Crystals that contain oxygen: selection of a crystal with a given minimum direct gap

The aim is to identify which of 10 crystals that contain oxygen has a minimum direct gap of 3.08 eV, within 0.06 eV. The minimum direct gap is calculated for one candidate at a time with PBE in VASP. The table below lists the formation energy of the candidates, as determined in earlier calculations.

| candidate | structure | formation energy (eV/atom) |
|---|---|---|
| ZnAlGaO4 | R3m | -2.0236 |
| Y3ScO6 | P-3m1 | -3.3934 |
| KNaTaNbO6 | Pmmm | -2.5979 |
| Ca2ZrTiO6 | P4mm | -3.1692 |
| InNO4 | P3_221 | -0.4983 |
| Na2Sr6BiSbO12 | R-3 | -2.2479 |
| Ga3InO6 | R3 | -1.7272 |
| LiNO2 | Imm2 | -0.9054 |
| KLiTa2O6 | R3m | -2.6532 |
| HfGeO4 | F-43m | -2.4498 |

In earlier results for crystals that contain oxygen, the formation energy and the minimum direct gap mostly move in opposite directions: a higher formation energy goes with a smaller minimum direct gap. This trend is used in selecting the next candidate.

1. Starting with InNO4, a value of 1.90 eV was obtained.
2. Being below the target, the result points to a lower formation energy. For ZnAlGaO4 (formation energy -2.0236 eV/atom), the calculation gave 1.78 eV.
3. The result for ZnAlGaO4 moved away from the target, contrary to the rule of thumb, so the formation energy is evidently not the only factor. The search continues. As the last result is too low, Y3ScO6, with a lower formation energy (-3.3934 eV/atom), was calculated next and gave 3.36 eV.
4. A straight line through the last two results put the target at a formation energy of about -3.1507 eV/atom. Of the remaining candidates, Ca2ZrTiO6 came nearest (-3.1692 eV/atom) and gave 3.05 eV.

This is within the tolerance of the target, so this crystal is the one sought, and the search was ended after four runs.